## Adjusting strain along [001] under uniaxial stress to reach a specified mean nearest-neighbour distance in Ba2ZrTiO6 (P4/mmm)

Target: a mean nearest-neighbour distance of 2.2124 Å (tolerance 0.0005 Å) for Ba2ZrTiO6 (P4/mmm), to be reached by adjusting the strain along [001] under uniaxial stress. Method MACE-MPA-0, code MACE 0.3.16. The available settings are 0, +0.8, +1.6 and +2.4 %, and runs at any other setting are not possible.

A first calculation at 0 % yields 2.2014 Å. The current value is too low. Since stretching a crystal usually moves its atoms apart, the next run uses +1.6 %, which gives 2.2085 Å. A straight line through the last two runs reaches the target at about +2.48 %. The nearest available setting is +2.4 %, which gives 2.2122 Å. This matches the target within tolerance. Three runs in total.